# Which pressure gives the wanted mean nearest-neighbour distance for AlBN2 (P3m1)

I want the pressure at which the mean nearest-neighbour distance of AlBN2 (P3m1) reaches 1.6278 Å, within 0.0010 Å. I calculate it with PBEsol in Quantum ESPRESSO. My choice is limited to 0, 4, 8 and 16 GPa.

Starting point 0 GPa. Result: 1.6414 Å. The value so far is too high. Since pressure usually brings the atoms closer together, I moved to 4 GPa, which gave 1.6343 Å. The last two points, joined by a straight line, put the target near 7.7 GPa. Closest available: 8 GPa. It gives 1.6277 Å. 8 GPa meets the target with 1.6277 Å. I needed three runs.